La4Ti3O12 (R-3): finding the biaxial strain in the (0001) plane that gives a chosen volume per atom

For La4Ti3O12 (R-3), the aim is a volume per atom of 12.03 Å³ within 0.01 Å³. The biaxial strain in the (0001) plane is varied, and each setting is calculated with CHGNet 0.3.0+D3(BJ) in the chgnet package. We were able to run the calculations at -2.25, -1.5, -0.75 and 0 %, and at no other settings.

We begin at -2.25 %, which yields 11.95 Å³.

Because stretching a crystal usually gives it more volume, a result that is too low tells us which side of the range to try next. We therefore choose -1.5 % and obtain 12.03 Å³.

This is within the tolerance, and the search ends with two runs in total.